## Selecting one of the crystals of two elements by its minimum direct gap

I want to find which of the 15 crystals of two elements reaches a minimum direct gap of 2.35 eV, within 0.20 eV. To answer this I calculate one candidate at a time with PBEsol in Quantum ESPRESSO. Before these calculations, all structures had been relaxed with LDA.

Known values of the mean atomic mass for all candidates:

| candidate | structure | mean atomic mass (u) |
|---|---|---|
| SiO2 | C222_1 | 20.03 |
| MoSn2 | P6_222 | 111.12 |
| Si3Ge5 | R3m | 55.93 |
| Sn3N4 | P6_3/m | 58.88 |
| MgO | P4_2/mnm | 20.15 |
| SiO2 | rutile | 20.03 |
| TiO2 | I4_1/amd | 26.62 |
| GeO2 | rutile | 34.88 |
| TiO2 | P4_2/mnm | 26.62 |
| SiGe2 | Pmn2_1 | 57.78 |
| SnC | zinc blende | 65.36 |
| Ta2O5 | Pbam | 63.13 |
| Si9Ge | R3m | 32.54 |
| MgTe | zinc blende | 75.95 |
| TiC | zinc blende | 29.94 |

Earlier results for crystals of two elements show that those with a higher mean atomic mass mostly have a smaller minimum direct gap. This relation guides the choice among the candidates.

Starting with TiC, I obtain a minimum direct gap of 0.32 eV. Since the result is below the target, I picked a crystal with a lower mean atomic mass: SiO2 (C222_1), at 20.03 u. It gives 5.69 eV. That is too high, so the next candidate should have a higher mean atomic mass. I chose TiO2 (I4_1/amd), whose mean atomic mass is 26.62 u. It gives 2.48 eV. That is within tolerance of the target, so this is the crystal the search was for.